## Share of Cl replaced by Br as a control on the density of Cs2SnI3Cl3 (Fmm2)

Calculations with PBE in the unnamed plane-wave code are used to determine the share of Cl replaced by Br at which Cs2SnI3Cl3 (Fmm2) has a density of 3.915 g/cm³, to within 0.020 g/cm³. Calculations are available only at the following settings: 0, 33.3, 66.7 and 100 %.

Starting at 100 %, the result is 4.170 g/cm³.

Starting from an end setting, the search obtained a value above the target, so only settings on the opposite side remain under consideration. Of these, 33.3 % is taken next and gives 3.903 g/cm³. With the result now inside the tolerance, the search ends. It required two runs in all.